Finding the share of Se replaced by S that gives ZrHf2Se6 (single layer) a chosen ionisation energy

For ZrHf2Se6 (single layer), the share of Se replaced by S is sought at which the ionisation energy comes to 6.179 eV (within 0.040 eV). The runs use PBEsol in the unnamed plane-wave code. Runs are possible only at the following settings: 0, 33.3, 50, 83.3 and 100 %.

The search starts at 50 %, which gives 5.857 eV. This is too low, and one run does not show which way to go. A second run at 0 % gives 5.479 eV.

Drawing a straight line through the last two results puts the target near 93 %. The run at 100 %, the nearest setting, gives 6.323 eV. The last two runs give a linear estimate of about 83 %. At 83.3 %, the nearest available setting, the result is 6.153 eV. At 83.3 % the value is 6.153 eV, which meets the target of 6.179 eV. The search took four runs.